The biaxial strain in its plane at which GeSnSe2 (single layer) attains an ionisation energy of 5.29 eV, within 0.02 eV, is sought through calculations with HSE06 in VASP. The crystal structures were relaxed beforehand with rev-vdW-DF2. The runs are restricted to 0, +1.5, +3 and +4.5 %.

Run one, at 0 %, gives 5.07 eV. Since the result at the extreme setting was already too low, the search continues on the one remaining side with +1.5 %, which gives 5.28 eV. The target of 5.29 eV is thus met within the tolerance.